A crystal with a chosen volume per atom among crystals of three elements

The task in this entry is to find, among 13 crystals of three elements, one whose volume per atom is 25.7 Å³ within 0.5 Å³. Each candidate is calculated separately with PBE in VASP.

Known beforehand is the mean atomic mass of each candidate. It is listed here.

| candidate | structure | mean atomic mass (u) |
|---|---|---|
| Al2GaAs3 | Cm | 58.08 |
| NbOs2Te3 | P-3m1 | 142.69 |
| TbOsB | P4/mmm | 119.99 |
| Be2CdS2 | Cmmm | 38.91 |
| BeCd3S4 | P-4m2 | 59.31 |
| LiTaO2 | Cmmm | 54.97 |
| AlIn3Sb2 | P-6m2 | 102.49 |
| Na4CdIr | F-43m | 66.10 |
| MgSc2C2 | P4/mmm | 27.65 |
| CaBe2O3 | R-3m | 17.68 |
| HfMoTe5 | P4/mmm | 130.35 |
| Si4BN3 | F222 | 20.65 |
| ZnCd3Te4 | P4/mmm | 114.13 |

The choice is guided by a trend seen earlier for crystals of three elements. Where the mean atomic mass is higher, the volume per atom is mostly larger as well.

A first calculation, for Si4BN3, gives a volume per atom of 14.4 Å³. That is too low, so I turn to a crystal with a higher mean atomic mass: ZnCd3Te4, whose mean atomic mass is 114.13 u. It gives 27.7 Å³. A straight line through the last two results puts the target at a mean atomic mass of about 100.07 u. Of the candidates left, AlIn3Sb2 comes nearest with 102.49 u, and it gives 26.6 Å³. To bring the value down I take Na4CdIr, whose mean atomic mass of 66.10 u is lower. It yields 21.5 Å³. The search ends without a match. From the results so far and the rule that guided the search, the wanted crystal should have a mean atomic mass between 66.10 u and 102.49 u, but none of the untried candidates falls in that range. The closest result was that of AlIn3Sb2, at 26.6 Å³.